**Minimum direct gap across crystals that contain cadmium: looking for a match to the target**

The goal here is to find, among 15 crystals that contain cadmium, one with a minimum direct gap of 5.39 eV, within 0.20 eV. Candidates were calculated one after another with PBE in FLEUR. The geometries used here come from an earlier relaxation with PBEsol, not with the method that produced the tabulated values.

The mean atomic mass of every candidate is already known and is listed below.

\begin{tabular}{lrr}
\hline
candidate & structure & mean atomic mass (u) \\
\hline
BeCdF4 & Cmmm & 32.9 \\
CaCdF4 & R-3m & 38.1 \\
ZnGa4CdO8 & F-43m & 41.8 \\
Zn6CdHgS8 & P3m1 & 60.1 \\
CdPb3S4 & R-3m & 107.8 \\
CdPbSe2 & Pmn2\_1 & 119.4 \\
BeCd2HgTe4 & Pmm2 & 118.1 \\
CdAs2O6 & P-31m & 39.8 \\
CdS & rock salt & 72.2 \\
VInCd2O6 & C2/m & 48.7 \\
In2CdO4 & spinel & 58.0 \\
Mg3CdF8 & C2/m & 28.1 \\
BaCdF4 & R-3m & 54.3 \\
CdHgS2 & P3m1 & 94.3 \\
MgCdTe2 & I-42d & 98.0 \\
\hline
\end{tabular}

Within crystals that contain cadmium, the mean atomic mass and the minimum direct gap have mostly moved in opposite directions in earlier results: a higher mean atomic mass, a smaller minimum direct gap. That helps decide where to look. First in line is CdS. Its minimum direct gap is 1.96 eV. Below the target, so the search turns to a lower mean atomic mass. For BeCdF4, with a mean atomic mass of 32.9 u, the result is 4.34 eV. Since the value is too low, the next candidate should have a lower mean atomic mass. That is Mg3CdF8, at 28.1 u, and it yields 5.35 eV. That settles it. This crystal is the one looked for, after three runs in total.